The aim was to find the pressure at which the maximum zone-centre phonon frequency without LO shift of CuAgCl2 (P3m1) reached 287.49 cm⁻¹, within 4.00 cm⁻¹. Calculations with PBE in VASP 6.6.1 were used to answer this. The set of settings at which runs could be made was restricted to 0, 2, 4 and 6 GPa.

Starting at 0 GPa, the calculated value was 237.49 cm⁻¹. A value that was too low came from the first run, which had used the setting at the end of the range. The search therefore continued with 2 GPa on the only side left, and this run gave 262.75 cm⁻¹.

From the last two runs, a linear estimate placed the target near 4.0 GPa. The nearest available setting, 4 GPa, gave 289.76 cm⁻¹. With the result within the tolerance around the target of 287.49 cm⁻¹, the search was complete after three runs.